### Finding the biaxial strain in the (100) plane at which Ge2SiN4 (Cc) has a given mean nearest-neighbour distance

Exercise: at which biaxial strain in the (100) plane does the mean nearest-neighbour distance of Ge2SiN4 (Cc) reach 1.792 Å, within 0.002 Å? We answer this with calculations using PET-MAD-S 1.6 in UPET. Calculations are available only at -1.5, 0, +1.5 and +3 %.

We start at 0 %. The result is 1.777 Å.

The value so far is too low. We know that stretching a crystal usually moves its atoms apart. So the next setting is +3 %, on the side this points to. It gives 1.796 Å.

Between 0 % and +3 % the value passes the target. We run at +1.5 % and get 1.786 Å.

The answer is that no available setting works. The target 1.792 Å lies between the results of the neighbours +1.5 % and +3 %, and both are outside the tolerance. The closest is +3 %, giving 1.796 Å. A straight line through the two results reaches the target near +2.4 %.

All runs so far are collected in the following table, in order.

| strain (%) | mean nearest-neighbour distance (Å) |
|---|---|
| 0 | 1.777 |
| 3 | 1.796 |
| 1.5 | 1.786 |